Search for a target longitudinal speed of sound among crystals of space group P-4m2

Among 13 crystals of space group P-4m2, a crystal is sought whose longitudinal speed of sound equals 4.62 km/s, within 0.20 km/s. Each candidate is calculated in turn with MACE-MPA-0 in MACE 0.3.16. Each candidate's mean atomic mass, known beforehand, is given in the following table.

| candidate | mean atomic mass (u) |
|---|---|
| Cd2SeO | 79.95 |
| TaSiC2 | 58.26 |
| ZnHgTeS | 106.41 |
| Ni3Ag3Sn2 | 92.14 |
| Ga3CuP2S2 | 49.85 |
| Ti2MnAl2FePt2 | 81.33 |
| Si3Ge | 39.22 |
| Ga3CuP2Te2 | 73.73 |
| Al2CS | 24.51 |
| In2AsP | 83.88 |
| Mn2NCl | 39.83 |
| Ga3CuP2Se2 | 61.58 |
| AlInB2N4 | 27.43 |

For crystals of space group P-4m2, earlier results indicate that the longitudinal speed of sound is mostly lower where the mean atomic mass is higher. This trend guides the choice. Calculation begins with In2AsP, which gives 4.34 km/s. Since the result falls short of the target, the next candidate is Cd2SeO, with a lower mean atomic mass of 79.95 u. Its result is 3.50 km/s. Against expectation from the mean atomic mass, the value for Cd2SeO lies further from the target. Other factors evidently play a part, and the search continues. Because the last result is too low, Ga3CuP2Se2 is chosen next for its lower mean atomic mass, 61.58 u. It yields 4.86 km/s. The value is above the target. Moving to a higher mean atomic mass, the search turns to Ga3CuP2Te2 (73.73 u), which gives 4.43 km/s. The result matches the target of 4.62 km/s within the tolerance, so this is the crystal that was looked for.